A maximum zone-centre phonon frequency without LO shift of 200.3 cm⁻¹, within 20.0 cm⁻¹, is wanted from one of 12 crystals of space group P3m1. Calculations with MACE-MPA-0 in MACE 0.3.16 test the candidates one after another.

As a guide, here is the known mean atomic mass of every candidate.

```
candidate   mean atomic mass (u)
CoPtMo2                    111.5
MgZnCuO3                    33.5
Al6AsP5                     32.6
VMnAsP                      52.9
YScAlN3                     33.8
GaBSbP                      58.3
Zn2Cd2TeS3                  72.4
Zn3CdS4                     54.6
TiTaNbC3                    59.6
NbCrMo                      80.3
TiTaCo                      95.9
Al5InPN5                    29.2
```

In crystals of space group P3m1, a higher mean atomic mass tends to come with a lower maximum zone-centre phonon frequency without LO shift. Earlier results show this, and it steers the next pick.

The first calculation, for VMnAsP, gives a maximum zone-centre phonon frequency without LO shift of 324.2 cm⁻¹. Since the value is too high, the next candidate has a higher mean atomic mass. That is TiTaNbC3, with 59.6 u. Its result is 651.2 cm⁻¹. The result for TiTaNbC3 went the wrong way. The mean atomic mass does not fully control the result. The search continues. Since the value is too high, the next candidate has a higher mean atomic mass. That is TiTaCo, with 95.9 u. Its result is 185.7 cm⁻¹. That matches the target of 200.3 cm⁻¹. The search ends here.